A search among films with (11-20) faces that contain phosphorus for a given ionisation energy

The following question is considered: which of 9 films with (11-20) faces that contain phosphorus has an ionisation energy of 5.33 eV, within 0.02 eV? The ionisation energy is obtained with r2SCAN in the unnamed code, one candidate after another. Relaxation of the crystal structures had been carried out with PBEsol before the present calculations were made. For each candidate, the band gap has already been calculated. The values are given below.

```
candidate         crystal structure    film  band gap (eV)
Al2GaInP4(11-20)                R3m   9.8 Å          1.305
Ga5AsP4(11-20)                  R3m   7.8 Å          1.396
In2AsP(11-20)                   R3m  10.6 Å          1.211
In2TlP3(11-20)                 P3m1   8.4 Å          1.249
Al4SbP3(11-20)                  R3m   4.0 Å          2.245
ScP(11-20)                 P6_3/mmc   3.7 Å          1.233
AlInSbP(11-20)                  R3m  10.5 Å          0.542
AlB2AsP2(11-20)                P3m1   6.7 Å          0.517
AlGa4P2N3(11-20)                R3m   6.8 Å          1.636
```

Earlier results for films with (11-20) faces that contain phosphorus show that those with a larger band gap mostly have a higher ionisation energy. This is used to guide the choice of candidates.

The calculation is first performed for Al2GaInP4(11-20), yielding an ionisation energy of 5.73 eV.

Since the value exceeds the target, a candidate with a smaller band gap is chosen, namely AlInSbP(11-20) (0.542 eV). The calculation yields 4.89 eV.

This result is too low, so a crystal with a larger band gap is taken next: In2TlP3(11-20), with a band gap of 1.249 eV. It gives 5.34 eV.

This crystal is therefore the one that was sought, and the search ends.